# On the thickness of a film with (010) faces needed for a given surface energy in TaNbO5 (P2_1/m)

To find the thickness of a film with (010) faces that brings the surface energy of TaNbO5 (P2_1/m) to 0.70 J/m² within 0.01 J/m², runs with MACE-MPA-0 in MACE are made at several settings. Runs could be performed at 3.9, 5.8, 7.7 and 9.6 Å and at no other settings.

The first run, at 7.7 Å, gives 0.60 J/m². A second run at 3.9 Å is needed, because the value is too low and one run does not reveal which way to move. It gives 0.55 J/m². The last step went the wrong way, so the next run is at 9.6 Å, on the other side. It gives 0.70 J/m². That result is within the tolerance, and no further runs were needed.